The density of HfO2 (P4_2/nmc) and the biaxial strain in the (001) plane needed to reach a given value

We now ask at which biaxial strain in the (001) plane the density of HfO2 (P4_2/nmc) reaches 10.303 g/cm³, to within 0.030 g/cm³, and we answer this with calculations using optB88-vdW in CP2K 2026.2. The only settings at which we can run the calculation are 0, +1, +2 and +3 %.

Starting at 0 %, we obtain 10.535 g/cm³. To correct a value that is too high, we use the fact that stretching a crystal usually lowers its density. It points to +1 % as the next setting, for which we find 10.369 g/cm³. Since the last step helped but did not reach the target, we go further, to +2 %, where the calculation gives 10.209 g/cm³. Between the neighbouring settings +1 % and +2 % the result passes through the target of 10.303 g/cm³, but neither of them lands within the tolerance. The best we can offer is +1 %, at 10.369 g/cm³. A straight line through the two results suggests that the target corresponds to roughly +1.4 %.